Finding the share of Ge replaced by Si that gives Ge2N2O (Cmc2_1) a chosen density

At which share of Ge replaced by Si does the density of Ge2N2O (Cmc2_1) reach 2.76 g/cm³, within 0.09 g/cm³? We answer this with calculations using MACE-MPA-0+D3(BJ) in MACE. The available settings are 0, 25, 50, 75 and 100 %. Values between them cannot be run.

The first run, at 0 %, gives 4.56 g/cm³.

The result of the first run, made at the edge of the range of settings, was above the target. This leaves settings on one side only. Of these, 25 % is run next, with the result 4.15 g/cm³.

Continuing in the same direction, we run at 50 %. The result is 3.74 g/cm³.

The last step went the right way but not far enough. The next run is further on, at 75 %. It gives 3.29 g/cm³.

The target is not yet reached, but the direction is correct. The next setting is 100 %, which gives 2.80 g/cm³.

This result is within the tolerance, and the search ends after five runs.